Which of 8 crystals that contain lead has a minimum direct gap of 1.7 eV, within 0.1 eV? Candidates are calculated one at a time with G0W0@PBE in VASP. Relaxation of the structures was done separately, with PBEsol, ahead of these runs. The mean atomic mass of each candidate is already known and is listed below.

| candidate | mean atomic mass (u) |
|---|---|
| Li2HfPbSe4 (Pmm2) | 89 |
| PbTiO3 (Amm2) | 61 |
| BaTi2PbO6 (Fm-3m) | 54 |
| CsPbI3 (P4/mbm) | 144 |
| Ba2TiPbO6 (Fm-3m) | 63 |
| SrZrTiPbO6 (P4mm) | 53 |
| HfSiGePbO8 (P2) | 51 |
| HgPbSe2 (P3m1) | 141 |

Guiding the choice: in earlier results for crystals that contain lead, those with a higher mean atomic mass mostly had a smaller minimum direct gap.

First candidate: SrZrTiPbO6, with a minimum direct gap of 4.0 eV. With the value too high, HgPbSe2 comes next for its higher mean atomic mass of 141 u, and it gives 0.9 eV. The result lies below the target, so the search moves to a lower mean atomic mass. Li2HfPbSe4, at 89 u, gives 1.3 eV. Too low. Next is Ba2TiPbO6, which has a lower mean atomic mass (63 u), giving 2.6 eV. The search ends here with no match after four runs. Going by the results so far and the rule that guided the search, the wanted crystal should have a mean atomic mass between 63 u and 89 u, but none of the untried candidates falls in that range. The closest result was for Li2HfPbSe4, at 1.3 eV.